Search for a target formation energy among crystals that contain molybdenum

The question was which of 10 crystals that contain molybdenum had a formation energy of −2.203 eV/atom, within 0.060 eV/atom. I calculated the formation energy for one candidate at a time with PBE+D3(BJ) in VASP. The table below lists the mean nearest-neighbour distance of each candidate, taken from earlier calculations.

| candidate | mean nearest-neighbour distance (Å) |
|---|---|
| WMo3TeS7 (Pm) | 2.4321 |
| NbMoO4 (Cm) | 2.0409 |
| Mo2TeSeS2 (P3m1) | 2.5004 |
| Mo2PSe2 (R-3m) | 2.4836 |
| Nb2ReMoS8 (Pmm2) | 2.4077 |
| Mo2TeSe3 (Pmn2_1) | 2.5602 |
| VWMo2S8 (Pm) | 2.3830 |
| WMoSe3S (Cm) | 2.4673 |
| V2WMoO10 (P-4) | 1.7359 |
| Ta2WMoS8 (Cm) | 2.4213 |

Among crystals that contain molybdenum, earlier results showed mean nearest-neighbour distance and formation energy mostly rising together: a larger mean nearest-neighbour distance usually meant a higher formation energy. This guided the choice. The first candidate was Ta2WMoS8, and its formation energy came out as −1.062 eV/atom. The result was above the target, so the next candidate needed a smaller mean nearest-neighbour distance. I chose NbMoO4 (2.0409 Å), which gave −2.083 eV/atom. That was too high, so I took a crystal with a smaller mean nearest-neighbour distance next: V2WMoO10, with a mean nearest-neighbour distance of 1.7359 Å. It gave −2.165 eV/atom. With this crystal inside the tolerance, the search was complete after three runs.